Sought is the biaxial strain in the (110) plane at which LiMg6InO8 (P4/mmm) has a band gap of 2.084 eV, within 0.009 eV. Calculations with PBE in CP2K are used. Runs are restricted to -0.75, 0, +0.75 and +1.5 %, and no other settings can be used.

The calculation at 0 % yields 2.031 eV. This is too low, and the direction is not yet known, so a second run is made at −0.75 %. It gives 2.083 eV. With this, 2.084 eV is matched within the tolerance after two runs, and the search is closed.